# Share of Ge replaced by Sn needed for a target mean nearest-neighbour distance in SiGe3 (P-4m2)

SiGe3 (P-4m2): vary share of Ge replaced by Sn until the mean nearest-neighbour distance is 2.4127 Å (tolerance 0.0100 Å). Calculated with PBEsol using the unnamed plane-wave code. Runs are available only at 0, 33.3, 50, 83.3 and 100 %.

The first calculation, at 50 %, gives 2.5044 Å.

Above target, direction unknown from one point. Second run at 0 % gives 2.4178 Å.

The result is close enough to 2.4127 Å. Search ends.